### Searching crystals of two elements for a given band gap

We are looking among 12 crystals of two elements for one with a band gap of 1.56 eV, give or take 0.10 eV. Each candidate is calculated separately with HSE06@PBE in GPAW. We used structures already relaxed with rev-vdW-DF2 and did not relax them again.

Listed below is the known mean atomic mass for each of the candidates.

| candidate | structure | mean atomic mass (u) |
|---|---|---|
| SiC | wurtzite | 20 |
| PbSe | P6_3/mmc | 143 |
| SnC | P-6m2 | 65 |
| GaN | P-6m2 | 42 |
| PbO | Cmce | 112 |
| AlN | P6_3/mmc | 20 |
| WS2 | P6_3/mmc | 83 |
| BN | P6_3/mmc | 12 |
| GaN | P6_3/mmc | 42 |
| BAs | P3m1 | 43 |
| BN | Fmm2 | 12 |
| PbBr2 | Cmce | 122 |

We can use what is known for crystals of two elements. In earlier results, those with a higher mean atomic mass mostly had a smaller band gap, so that is how we pick. For BN (P6_3/mmc), the first candidate, the band gap is 4.81 eV. Too high. We move to a higher mean atomic mass and take PbBr2, with 122 u, which gives 3.27 eV. That is too high, so the next pick has a higher mean atomic mass: PbSe, at 143 u. It gives 1.63 eV. That matches the target 1.56 eV within the tolerance, so this is the crystal we wanted.